For ZrPCl (P3m1), we look for the biaxial strain in the (0001) plane that brings the mean nearest-neighbour distance to 2.5460 Å, within 0.0020 Å. Each run uses LDA in the unnamed code. The settings we can actually compute are -2.4, -1.2, 0, +1.2 and +2.4 %, and that is the full list.

Running first at +1.2 %, we get 2.5549 Å. Right now we are too high. Here the physics helps: stretching a crystal usually moves its atoms apart. That points us to 0 %, which gives 2.5466 Å. This one lands close enough to 2.5460 Å, inside the tolerance, and the search ends.